Which of these 12 crystals of space group R3m that contain carbon has a mean nearest-neighbour distance of 2.40 Å, within 0.01 Å? I calculated the mean nearest-neighbour distance one candidate at a time with SevenNet-l3i5 in SevenNet.

The mean atomic mass is already known for each candidate:

| candidate | mean atomic mass (u) |
|---|---|
| Cd2Sn2C3 | 71 |
| ZrSi4C5 | 26 |
| GeSn2C | 81 |
| TaWSiC | 101 |
| Zn2Sn2C3 | 58 |
| Hf5AlSiC3 | 98 |
| TiWCN | 64 |
| TiNbCN | 42 |
| Si2GeC | 35 |
| Ga2CO | 42 |
| YB3C3 | 22 |
| TaCrCN | 65 |

Earlier results for crystals of space group R3m that contain carbon show that those with a higher mean atomic mass mostly have a larger mean nearest-neighbour distance as well. That guides which candidate to try.

First candidate: Cd2Sn2C3. Its mean nearest-neighbour distance comes out at 2.23 Å.

The result is below the target, so the next candidate should have a higher mean atomic mass. Hf5AlSiC3 has 98 u and comes out at 2.40 Å.

So Hf5AlSiC3 it is, with 2.40 Å, close enough to 2.40 Å. That took two runs.